At which biaxial strain in the (100) plane does Mn3Co4WP4 (Pm) have a mean nearest-neighbour distance of 2.2527 Å, to within 0.0004 Å? We address this with SevenNet-0 calculations in SevenNet. Runs were possible only at the settings 0, +0.75, +1.5 and +2.25 %.

Run one is at 0 %, with a result of 2.2490 Å. The value obtained so far is too low. Since stretching a crystal usually moves its atoms apart, the search moves to +1.5 %. This run gives 2.2555 Å.

The last two runs suggest, on a straight line, a setting of about +0.85 %. The closest available choice is +0.75 %, which gives 2.2527 Å. This value meets the target of 2.2527 Å within the tolerance. The search is complete.